There are 12 crystals that contain cadmium to choose from, and the aim is an effective electron mass of 0.49 mₑ, within 0.02 mₑ. Each candidate's effective electron mass is computed separately at the r2SCAN level in VASP 6.6.1.

Earlier calculations give the minimum direct gap of each candidate, as listed in the table below.

<table>
<tr><th>candidate</th><th>structure</th><th>minimum direct gap (eV)</th></tr>
<tr><td>Ca8MgCdSe10</td><td>P3m1</td><td>1.7</td></tr>
<tr><td>Zn2Cd3Se5</td><td>R3m</td><td>1.1</td></tr>
<tr><td>Cd2Bi2S4IBr</td><td>Cm</td><td>2.1</td></tr>
<tr><td>In2Cd3SnO8</td><td>Cm</td><td>0.8</td></tr>
<tr><td>MgCdMo2O8</td><td>P2</td><td>2.8</td></tr>
<tr><td>Cd3Se2S</td><td>R3</td><td>1.2</td></tr>
<tr><td>Cs3CdBr5</td><td>I4/mcm</td><td>3.7</td></tr>
<tr><td>ZnAl4CdSe8</td><td>C2</td><td>2.7</td></tr>
<tr><td>GaInCdS4</td><td>P222</td><td>2.0</td></tr>
<tr><td>Mg3Zn2CdTe6</td><td>P3m1</td><td>1.6</td></tr>
<tr><td>MgCdS2</td><td>P4/mmm</td><td>2.0</td></tr>
<tr><td>Zn2Cd3HgS6</td><td>Cm</td><td>1.4</td></tr>
</table>

Earlier results for crystals that contain cadmium show that those with a larger minimum direct gap mostly have a larger effective electron mass, and this guides the choice of candidate.

For Mg3Zn2CdTe6, the first crystal calculated, the effective electron mass is 0.14 mₑ.

This is too low, so a crystal with a larger minimum direct gap is taken next: GaInCdS4, whose minimum direct gap is 2.0 eV. It gives 0.22 mₑ.

The two most recent results, taken as lying on a straight line, indicate a minimum direct gap of approximately 3.4 eV. Cs3CdBr5, with 3.7 eV, is closest to this and yields 0.49 mₑ.

This is the crystal that was sought, and the search ends after three runs.